Goal: find the pressure at which the change in volume per atom of TiSiO4 (P-3m1) reaches -6.19 %, within 0.20 %. Calculations with PET-OMat-S in UPET are used to answer this. We can run at 2, 4, 6 and 8 GPa, with nothing in between.

At 2 GPa, the first calculation returns -1.76 %. With the starting run at the edge of the range and its value too high, all remaining candidates lie on one side. Result for 6 GPa: -4.89 %. A straight line through the last two runs reaches the target near 7.7 GPa. The nearest available setting is 8 GPa, which gives -6.30 %. That is within tolerance, so the search stops here.

Every run mentioned above appears in the table below, in run order.

\begin{tabular}{lr}
\hline
pressure (GPa) & change in volume (\%) \\
\hline
2 & -1.76 \\
6 & -4.89 \\
8 & -6.30 \\
\hline
\end{tabular}